**Screening crystals that contain lutetium for a chosen shear modulus**

Among 13 crystals that contain lutetium, one with a shear modulus of 41.52 GPa, within 4.00 GPa, is sought. Candidates are calculated one at a time with MACE-MPA-0 in MACE 0.3.16.

Earlier calculations give the volume per atom of each candidate:

```
candidate,structure,volume per atom (Å³)
ErLu,WC type,29.828
Lu3GaO6,R3,12.654
LuYSi2O7,C2/c,13.082
LuInN2,P4/mmm,13.034
LuMgNO,P4/mmm,11.829
LuBi2,Cmce,29.702
LuScGe2O7,C2,13.222
Lu3Y3Ta2O14,C2,13.286
LuYSi2O7,C2,13.062
Lu2Si2O7,C2/m,12.731
LuScAl2O6,P4/mmm,9.699
ThLuAl6,P-6m2,20.250
LuTiSO2,P4/mmm,14.322
```

Among crystals that contain lutetium, a larger volume per atom mostly goes with lower values of shear modulus, according to earlier results. The search uses this.

Calculated first, Lu3Y3Ta2O14 gives 82.31 GPa. This is more than the target, which points toward a larger volume per atom. ThLuAl6, with 20.250 Å³, gives 35.45 GPa. The value is too low, so LuTiSO2 is tried next for its smaller volume per atom of 14.322 Å³. It gives 42.74 GPa. This is the crystal that was looked for, and the search ends.